Suppose we need Si2Ge (I-4m2) with a volume per atom of 20.59 Å³, within 0.03 Å³. Which biaxial strain in the (001) plane achieves this? Calculations with SCAN in GPAW 26.7.0 will tell. Calculations are available only at the following settings: -1, -0.5, 0, +0.5 and +1 %.

At +0.5 %, the first result is 21.00 Å³. So far the result is too high. We know that stretching a crystal usually gives it more volume. Following that, the next run uses −0.5 % and yields 20.74 Å³. From a linear estimate based on the last two results, the target lies near −1.08 %. At −1 %, the closest setting, the result is 20.61 Å³. That value lies close enough to the target of 20.59 Å³, and the search stops after three runs.